At what pressure does Y2CdS4 (spinel) reach a density of 3.933 g/cm³, to within 0.004 g/cm³? Calculations with r2SCAN in the unnamed code can settle this. The settings available are 0, 0.5, 1 and 1.5 GPa. No other values can be run.

The first run, at 0 GPa, gives 3.905 g/cm³.

The value so far is too low. Since pressure raises the density, the next setting to try is 0.5 GPa, and that gives 3.933 g/cm³. That is within the tolerance, so the search stops here.